For PbSe (rock salt), we look for the biaxial strain in the (111) plane that gives a density of 8.743 g/cm³ within 0.008 g/cm³. The density is calculated with LDA, using GPAW 26.7.0. The available settings are -1, -0.5, 0, +0.5 and +1 %. Values between them cannot be run.

The first run, at +1 %, gives 8.590 g/cm³.

At this point the result is too low. It is known that stretching a crystal usually lowers its density. Applying this, the next setting is +0.5 %, and the run gives 8.627 g/cm³.

A linear estimate from the last two runs puts the target near −1.07 %. We use the closest available setting, −1 %. It gives 8.743 g/cm³.

The result meets the target of 8.743 g/cm³ within the tolerance. The search stops here.